The task is to find, among 8 crystals of space group Pm-3n, one with a maximum zone-centre phonon frequency without LO shift of 311.23 cm⁻¹, within 3.00 cm⁻¹. Candidates are calculated one after another with PET-OMAD-S in UPET. The table gives the known mean atomic mass of every candidate.

```json
[
  {"candidate": "AgMo3", "mean atomic mass (u)": 98.9},
  {"candidate": "Mo3Ge", "mean atomic mass (u)": 90.1},
  {"candidate": "Al3Pt", "mean atomic mass (u)": 69.0},
  {"candidate": "Nb3Sb", "mean atomic mass (u)": 100.1},
  {"candidate": "V3Sb", "mean atomic mass (u)": 68.6},
  {"candidate": "Ta3Si", "mean atomic mass (u)": 142.7},
  {"candidate": "Ta3Sb", "mean atomic mass (u)": 166.2},
  {"candidate": "Ti3Pt", "mean atomic mass (u)": 84.7}
]
```

For crystals of space group Pm-3n, earlier results suggest that the maximum zone-centre phonon frequency without LO shift is mostly lower where the mean atomic mass is higher. We use this as a guide. We start with AgMo3, which gives 229.79 cm⁻¹. The value is too low. Al3Pt, whose mean atomic mass is lower at 69.0 u, comes next and gives 523.14 cm⁻¹. We next take Mo3Ge, whose mean atomic mass of 90.1 u is closest to the linear estimate of 90.6 u from the last two results. It gives 270.57 cm⁻¹. From a straight line through the two most recent results, the target corresponds to a mean atomic mass of about 86.7 u. The closest remaining crystal is Ti3Pt (84.7 u), with a result of 311.69 cm⁻¹. This crystal therefore meets the target of 311.23 cm⁻¹, and the search is complete.